At which pressure does the density of KScHf2O6 (Amm2) reach 6.532 g/cm³, within 0.020 g/cm³? Calculations with r2SCAN in VASP answer this. No settings other than 0, 2.5, 5 and 10 GPa are available for runs.

A first run at 10 GPa yields 6.937 g/cm³. The current value is too high. It is known that pressure raises the density. The next setting is therefore 2.5 GPa, giving 6.650 g/cm³. A linear estimate through the last two results gives about −0.6 GPa. Nearest available is 0 GPa: 6.546 g/cm³. This is within the tolerance. The search is complete after three runs.